At which biaxial strain in the (0001) plane does the mean nearest-neighbour distance of NiPd (R-3m) reach 2.5933 Å, within 0.0008 Å? Calculations with PBEsol in VASP are used to find out. Runs can be done only at -2, -1, 0, +1 and +2 %, and at no other settings.

We start at 0 %, which gives 2.5869 Å. That is below the target, and a single run does not show which way to move, so a second run is made at +2 %. It gives 2.5811 Å.

Using a straight line through the two latest runs, the estimate is about −2.2 %. The nearest setting available is −2 %. Result: 2.5949 Å. The target lies between the results at −2 % and 0 %, so the next run is at −1 %, between the two. It gives 2.5909 Å. None of the available settings works. Results for −2 % and −1 % lie on either side of 2.5933 Å, and there is no setting in between. Of the two, −2 % is closer at 2.5949 Å, and a straight-line estimate reaches 2.5933 Å at about −1.6 %.